We search 14 crystals that contain lead for an effective hole mass of 0.30 mₑ. The tolerance is 0.03 mₑ. Candidates are calculated one at a time with PBEsol in VASP 6.6.1.

Previous calculations already give one property for each candidate. That property is the minimum direct gap. The table shows it.

```
candidate            minimum direct gap (eV)
CsNaPb2I6 (P4/mmm)                     1.216
Nb2PbO6 (P-31m)                        2.392
Zn4PbTe4Se (R3m)                       0.619
HfTiSnPbO6 (F-43m)                     2.021
Be4PbSe4S (Imm2)                       0.934
LaTa3Pb3O12 (R3m)                      2.924
TaInPb2O6 (I4/m)                       2.333
Cd2PbS3 (Cc)                           2.002
NbPb2BiO6 (I4/m)                       1.619
SrTiSnPbO6 (Pmmm)                      2.703
Cs2Pb2Br3Cl3 (Pmm2)                    1.690
Ti2SnPbO6 (P4mm)                       2.112
Pb2TeS5 (C2/c)                         0.819
ZrHfPb2Se6 (Cm)                        1.364
```

Earlier results on crystals that contain lead help here. Where the minimum direct gap is larger, the effective hole mass is mostly larger. The next candidate is chosen on this basis. The search begins with Pb2TeS5, which gives 0.42 mₑ. The result is too high. Zn4PbTe4Se has a smaller minimum direct gap, namely 0.619 eV. It comes out at 0.32 mₑ. The target was 0.30 mₑ. This crystal meets it, so the search stops here.